The Young's modulus of ScGaN2 (R-3m) depends on the biaxial strain in the (0001) plane. Which biaxial strain in the (0001) plane gives 296 GPa, within 4 GPa? PBEsol calculations in Quantum ESPRESSO 7.5 are used to find out. Runs are available only at -1, 0, +1 and +2 %.

Starting at 0 % gives 274 GPa. This is below the target. To find the direction, a second run is made at +1 %. It gives 250 GPa. A linear estimate from the last two runs puts the target at about −0.9 %. The next run is at −1 %, the nearest setting. Result: 296 GPa. That is close enough to 296 GPa. Search done after three runs.